### Screening of crystals that contain carbon for a chosen value of the band gap

Using VASP at the PBE0 level, I search 10 crystals that contain carbon for a band gap of 2.3 eV, with a tolerance of 0.1 eV, calculating one candidate at a time. The structures used here had been relaxed beforehand with PBE, a different method. I use the known mean atomic mass of the candidates, given below, to guide the search.

```
candidate,structure,mean atomic mass (u)
Si5SnC6,P3m1,27.6
Ti2CO6,C222,22.6
SiSnC2,P-4m2,42.7
CO2,P4_32_12,14.7
SiC,zinc blende,20.0
SnC,wurtzite,65.4
Si5GeC6,P3m1,23.8
TiSiC2,P6_3mc,25.0
HfSiC2,P6_3mc,57.6
SiC,P3m1,20.0
```

For crystals that contain carbon, earlier results indicate that the band gap is mostly smaller where the mean atomic mass is higher. This guides my choice.

The first candidate is TiSiC2, for which I obtain 2.7 eV. With the result above the target, I move to Si5SnC6, whose mean atomic mass of 27.6 u is higher. The calculation gives 2.3 eV. I therefore take this crystal as the one I was looking for, since its result meets the target within the tolerance. In total I made two runs.